## Search over number of layers for a chosen band gap of SnS2 (P6_3mc)

At which number of layers does the band gap of SnS2 (P6_3mc) come to 1.228 eV, within 0.020 eV? Calculations with PBE+D3 in Quantum ESPRESSO 7.5 answer this. For the crystal structures, a prior relaxation with PBE+D3(BJ) was used. Results are available for 1, 2, 3 and 4 layers, and nowhere in between.

The first run, at 3 layers, gives 1.310 eV. At this point the value is too high. To find out which way to go, a run at 2 layers is added, and it gives 1.411 eV. The last step went the wrong way, so the next run is on the other side, at 4 layers. It gives 1.225 eV. This is within the tolerance, so the search ends here.